To answer at which share of As replaced by P the Debye temperature of AlGaIn2As4 (Cm) reaches 285 K within 4 K, runs with PET-OMAD-S in UPET are carried out. Within this work, runs are possible at 0, 25, 75 and 100 % and at no other settings.

A first run is made at 75 % and gives 320 K. This is too high, and a single run does not show which way to go, so a second run is made at 25 %. It gives 284 K. Here the tolerance is met, and the search stops after two runs in total. An interpolation between the runs puts exactly 285 K at about 26.4 %.